Among 11 crystals that contain tellurium, the aim is to find one whose minimum direct gap equals 2.081 eV to within 0.070 eV. Candidates are calculated one after another with HSE06 in VASP 6.6.1. The crystal structures used in these calculations had previously been relaxed with PBEsol. Each candidate's mean atomic mass is known in advance and appears in the following table.

| candidate | structure | mean atomic mass (u) |
|---|---|---|
| KScTe2 | R-3m | 84.81 |
| GePb4TeSe4 | R3m | 134.49 |
| ZnTe | wurtzite | 96.49 |
| GaCuTeS | R3m | 73.23 |
| SnPbTe2 | R-3m | 145.28 |
| LiSbTe2 | P-3m1 | 95.97 |
| Zn4Te2SeS | P-42m | 78.47 |
| Ge2SnTe3 | P3m1 | 107.80 |
| Li3VTe3S | R3m | 60.83 |
| Cd4TeSe2S | Pm | 95.91 |
| WTeO6 | P4/mbm | 50.93 |

Within crystals that contain tellurium, earlier results link a higher mean atomic mass to a smaller value of minimum direct gap in most cases. The candidates are chosen accordingly.

1. For Ge2SnTe3, the first candidate, the calculation gives 0.608 eV.
2. To raise the value, the next candidate is Li3VTe3S, with a lower mean atomic mass of 60.83 u. Its result is 2.238 eV.
3. A straight line through the last two results places the target at a mean atomic mass of about 65.35 u. Of the remaining candidates, GaCuTeS comes closest with 73.23 u, and it gives 1.533 eV.

The search ends without a match. According to the results obtained and the rule guiding the search, the wanted crystal should have a mean atomic mass between 60.83 u and 73.23 u, yet no candidate still untried falls in this range. The nearest value, 2.238 eV, belongs to Li3VTe3S.